Finding the biaxial strain in the (001) plane that sets the mean nearest-neighbour distance of Hf2Ge (I4/mcm)

For Hf2Ge (I4/mcm), the biaxial strain in the (001) plane is changed until the mean nearest-neighbour distance is 2.7696 Å, within 0.0008 Å. All runs are done with r2SCAN in the unnamed code. Only the values -0.75, 0, +0.75 and +1.5 % can be sampled in the calculations.

We start at 0 %. The result is 2.7643 Å. The value is too low at this point. We moved to +1.5 %, since stretching a crystal usually moves its atoms apart. The new value is 2.7752 Å. From a straight line through the last two points, the target lies at about +0.73 %. The run at +0.75 % gives 2.7699 Å. This is within the tolerance of the target. The search ends here.

The table below lists all runs in the order in which they were made.

```
strain (%)  mean nearest-neighbour distance (Å)
0                                        2.7643
1.5                                      2.7752
0.75                                     2.7699
```